We look for a density of 6.6 g/cm³, within 0.2 g/cm³, among 16 crystals of three elements. One crystal is calculated at a time. The method is rev-vdW-DF2, and the program is VASP 6.6.1.

For every candidate, the mean atomic mass is already available. The list follows.

| candidate | structure | mean atomic mass (u) |
|---|---|---|
| NbSn2S6 | P-3m1 | 58.1 |
| B3SbN4 | Pm | 26.3 |
| Mo2TeS3 | P-3m1 | 69.3 |
| CuAg2Ru | P3m1 | 95.1 |
| Hf2SeS3 | Imm2 | 88.7 |
| GeBi2Se4 | R3m | 115.2 |
| Co2SeS | P4mm | 57.2 |
| CdPbS2 | Amm2 | 95.9 |
| ZrSiTe | P4/nmm | 82.3 |
| ZrSnS4 | P3m1 | 56.4 |
| CdFeCl4 | C2/m | 51.7 |
| NiPtO4 | P2/m | 53.0 |
| In2CuAg | P4mm | 100.3 |
| VMoTe4 | Pmma | 109.5 |
| TaSiC2 | R3m | 58.3 |
| CrPCl | P3m1 | 39.5 |

Earlier results for crystals of three elements show a trend. Those with a higher mean atomic mass mostly have a higher density. This trend guides the choice of candidates.

1. The search starts with CrPCl. The result is 3.5 g/cm³.
2. This lies below the target. Next is ZrSiTe, whose mean atomic mass is higher, at 82.3 u. Its result is 6.3 g/cm³.
3. From a straight line through the last two results, the mean atomic mass should be about 86.9 u. Hf2SeS3, with 88.7 u, is the nearest one left. It gives 6.5 g/cm³.

This matches the target of 6.6 g/cm³ within the tolerance. The search ends with this crystal.